This page records a search for the strain along [0001] under uniaxial stress that brings the band gap of Mg2SiO4 (P-3m1) to 4.96 eV (tolerance 0.01 eV), using LDA in VASP. Runs are possible at -1, 0, +1 and +2 % and at no other settings.

Starting at 0 %, I get 4.90 eV. Too low so far. With only one point the direction is unclear, so the second run is at -1 %, giving 4.96 eV. The target of 4.96 eV is met within the tolerance, and the search stops.